### Tuning the mean nearest-neighbour distance of CeO2 (fluorite) by varying the strain along [110] under uniaxial stress

This section finds the strain along [110] under uniaxial stress that gives CeO2 (fluorite) a mean nearest-neighbour distance of 2.3506 Å, within 0.0010 Å. All runs used PET-OMat-S as implemented in UPET. Only 0, +0.8, +1.6 and +2.4 % are available as settings for the runs.

At +0.8 %, the result is 2.3583 Å.
Since the result is too high, we tried 0 % to see the trend. It gives 2.3656 Å.
A straight line through the last two runs points to about +1.64 %. The run at +1.6 %, the nearest setting, gives 2.3510 Å.
The result is close enough to 2.3506 Å, so no further runs were needed.